Using SIESTA 5.4.2 at the vdW-DF-cx level, we search for the biaxial strain in the (0001) plane at which the density of Cd2PCl (R3m) equals 4.23 g/cm³ within 0.01 g/cm³. Runs could be performed exclusively at 0, +0.8, +1.6 and +2.4 %, and no intermediate settings were considered.

The first run, at 0 %, gives 4.35 g/cm³. The current value is too high. As stretching a crystal usually lowers its density, the appropriate next setting is +0.8 %, for which the calculation returned 4.31 g/cm³.

From a linear estimate through the last two points, the target is expected near +2.40 %. We therefore run at +2.4 %, the closest available setting, and obtain 4.23 g/cm³. The result agrees with the target of 4.23 g/cm³ within the tolerance, which concludes the search.